The aim was a volume per atom of 27.144 Å³ for Zn2GaCuTe4 (I-42m), within 0.040 Å³, by varying the biaxial strain in the (100) plane. Calculations used PBEsol in the unnamed plane-wave code. Only -1.6, -0.8, 0, +0.8 and +1.6 % are available as settings for the runs.

The first run, at −1.6 %, gives 26.915 Å³. The current result is too low. Because stretching a crystal usually gives it more volume, the search moved to 0 %, which gave 27.311 Å³. A straight line through the last two runs points to about −0.67 %. The run at −0.8 %, the nearest setting, gives 27.116 Å³. At −0.8 %, the value of 27.116 Å³ meets the target of 27.144 Å³.